This entry records the search for the biaxial strain in the (100) plane at which the band gap of Si2SnO6 (C222) reaches 3.43 eV, within 0.02 eV. Each run is an r2SCAN calculation performed in VASP. The calculations start from structures that had already been relaxed at the PBE level. Calculations are available only at the following settings: -1.5, 0, +1.5 and +3 %.

The initial setting is -1.5 %, and the corresponding result is 3.84 eV.
At the extreme setting used first, the value was too high. This leaves only the settings on one side to be tried. The run at +1.5 % gives 3.60 eV.
Linear estimation from the two latest results suggests a setting of about +3.6 %. The nearest one available, +3 %, returns 3.43 eV.
This lies within the tolerance around the target of 3.43 eV, and the search ends after three runs.

The runs described above are listed below in the order in which they were carried out.

```
strain (%)  band gap (eV)
-1.5                 3.84
1.5                  3.60
3                    3.43
```